Which pressure brings the minimum direct gap of Na6AsPO8 (P23) to 7.261 eV within 0.020 eV? Runs with mBJ in VASP answer this. Geometries were taken from an earlier relaxation with r2SCAN. We can only run the calculations at 0, 2.5, 5 and 7.5 GPa.

First run: 0 GPa, giving 7.120 eV. The first run used an end setting and gave a value that was too low. Only settings on one side remain. The next is 2.5 GPa, which gives 7.265 eV. This is within the tolerance, so the search ends.